At what share of Mo replaced by Ta would the density of Mo (bcc) reach 13.42 g/cm³, within 0.30 g/cm³? Calculations with PBE in SIESTA were used to find out. Only a fixed set of settings was available for the simulations: 0, 25, 50, 75 and 100 %.

The first run, at 25 %, gave 11.89 g/cm³. Too low, and with only one point the direction was unknown. A second run at 75 % gave 15.09 g/cm³.

Fitting a straight line to the last two runs gave an estimate of about 49 %. The closest available setting was 50 %, and it yielded 13.60 g/cm³. That settled it. The result lay within the tolerance, and three runs had been enough.